The task is to find the strain along [111] under uniaxial stress at which the density of MgSe (rock salt) reaches 4.270 g/cm³, within 0.005 g/cm³. This is answered by calculations with PBEsol in the unnamed code. Calculations can be carried out only at the following settings: -4.5, -3, -1.5 and 0 %.

The search begins at 0 %, where the result is 4.238 g/cm³. With the value too low, the choice of the next setting follows from physics: stretching a crystal usually lowers its density. The run at -3 % gives 4.305 g/cm³.

Taking the last two runs and assuming a straight line, the target is expected near -1.4 %. The nearest possible setting is -1.5 %, and it gives 4.272 g/cm³. The result agrees with the target of 4.270 g/cm³ within the tolerance, so the search is complete after three runs.